This section looks for the pressure that brings the change in volume per atom of LiCu4As2P (P4/mmm) to -15.734 % within 0.600 %. Each run is a PBEsol calculation in VASP. The settings we are able to run are 4, 8, 12 and 16 GPa, and no others.

We start at 16 GPa and get -20.254 %. The first run used the setting at one end of the range, and its result was too low. That leaves only the settings on one side, so the next run uses 12 GPa, which gives -17.674 %. A straight line through the last two runs reaches the target at about 9.0 GPa. The nearest setting available is 8 GPa, which gives -14.516 %. Here the search runs out of settings. -15.734 % lies between what 8 GPa and 12 GPa give, but both results are outside the tolerance. The nearer one comes from 8 GPa, with -14.516 %. A straight line between the two results suggests about 9.5 GPa as the setting that would reach the target.